At which biaxial strain in the (001) plane does the strain normal to the plane of W2MoSi6 (C222) reach 0.3 %, to within 0.1 %? Calculations with rev-vdW-DF2 in VASP can answer that. Not every setting is open to calculation. Runs can be carried out at -1, -0.5, +0.5 and +1 % only.

At −1 %, the starting point, the result is 0.7 %. It is well established that a crystal that is stretched in a plane usually gets thinner across it. Given that the current value is too high, +0.5 % is the natural next choice, and it yields −0.3 %. A straight line through the last two runs reaches the target at about −0.40 %. The nearest available setting is −0.5 %, which gives 0.3 %. Close enough: the search is complete.

For reference, the following table collects each run from the account above, in the order it was done.

```
strain (%)  normal strain (%)
−1                        0.7
0.5                      −0.3
−0.5                      0.3
```